To find which of 14 sheets that contain aluminium came to a band gap of 1.967 eV, within 0.040 eV, candidates were calculated singly in GPAW 26.7.0 with r2SCAN. The mean nearest-neighbour distance of each candidate, known from earlier calculations, was as follows.

| candidate | mean nearest-neighbour distance (Å) |
|---|---|
| Al4Se3S | 2.40 |
| Al2GaIn3Te2Se4 | 2.53 |
| AlP | 2.26 |
| Al3GaIn2Te3Se3 | 2.53 |
| Al5GaTe3Se3 | 2.51 |
| Al4GaInTe3Se3 | 2.52 |
| Al6Te3Se2S | 2.51 |
| AlCl3 | 2.33 |
| Al2InSe2S | 2.42 |
| AlInTeSe | 2.57 |
| Al3In3Te2Se4 | 2.53 |
| AlS | 2.32 |
| AlGaInSe2S | 2.43 |
| Al3GaIn2Se4S2 | 2.42 |

The search was guided by a trend seen earlier for sheets that contain aluminium: where the mean nearest-neighbour distance was larger, the band gap was mostly smaller.

The first candidate was AlS, whose band gap came out as 2.452 eV.

To bring the value down, AlCl3 was calculated next, its mean nearest-neighbour distance being 2.33 Å and thus larger. The result was 6.279 eV.

AlCl3 went against the expected trend, moving away from the target, which showed that more than the mean nearest-neighbour distance mattered. Since the value exceeded the target, the next candidate was AlInTeSe, with a larger mean nearest-neighbour distance of 2.57 Å. Its result was 1.798 eV.

The result was too low, so a crystal with a smaller mean nearest-neighbour distance was taken next: Al2GaIn3Te2Se4, whose mean nearest-neighbour distance is 2.53 Å. It gave 1.950 eV.

This crystal matched the target of 1.967 eV, and the search was ended after four runs.